Band gap of Al4TeSe2S (P3) as a function of biaxial strain in the (0001) plane

Target: a band gap of 1.643 eV for Al4TeSe2S (P3), within 0.010 eV. Variable: biaxial strain in the (0001) plane. Method: HSE06@PBE in GPAW 26.7.0. Structures: relaxed first with PBE+D3(BJ), a separate method. The calculations can be done at -1, 0, +1 and +2 % and at no other setting.

First run: 0 %, giving 1.786 eV. A second run is needed to find the direction, since the value is too high. At +1 % it gives 1.715 eV. Draw a straight line through the last two results. It meets the target at roughly +2.0 %. Next run: +2 %, giving 1.647 eV. The result is close enough to the target 1.643 eV. No further run is needed.